We seek the strain along [110] under uniaxial stress at which AlInAs2 (P-4m2) has a volume per atom of 26.40 Å³, within 0.01 Å³. The answer comes from PBE calculations in CP2K 2026.2. We can compute results at -0.8, 0, +0.8 and +1.6 %, and at no other setting.

The search begins at 0 %, with a result of 26.47 Å³. The current result is too high. Because stretching a crystal usually gives it more volume, the search turned to -0.8 %, which gave 26.40 Å³. The search ends here. The setting -0.8 % gives 26.40 Å³, which meets the target.